Finding a crystal with the wanted minimum direct gap among crystals of four elements

Among 11 crystals of four elements, we want one whose minimum direct gap comes to 4.355 eV, within 0.100 eV. Calculations run one candidate at a time with LDA in GPAW 26.7.0. All calculations start from structures relaxed with r2SCAN.

The mean atomic mass of each candidate is known beforehand and is shown below.

```
candidate   structure  mean atomic mass (u)
Zn2AlGa3O8       R-3m                  35.4
ZnCdSeS          P3m1                  72.2
LuScSi2O7        C2/c                  35.3
Zn2CdHg2S5       Imm2                  80.5
ZrBN2Cl         I-4m2                  33.1
Al2Ga3InN6         Cm                  38.5
Lu2YSc3O9        P3m1                  47.8
Si2Ge3SnN8         Pm                  36.1
CdSi2SnO6        C2/c                  38.3
Sc2AlIn2N5       C2/m                  41.7
AlInAsP        Pmn2_1                  61.9
```

In earlier results for crystals of four elements, the ones whose mean atomic mass is higher mostly have a minimum direct gap that is smaller, so the mean atomic mass is a useful guide here.

Our first calculation is for Al2Ga3InN6 and gives 1.727 eV.

Too low a value calls for a lower mean atomic mass. The candidate LuScSi2O7, with 35.3 u, is calculated next and gives 4.366 eV.

So this is the one, and no further candidates need checking.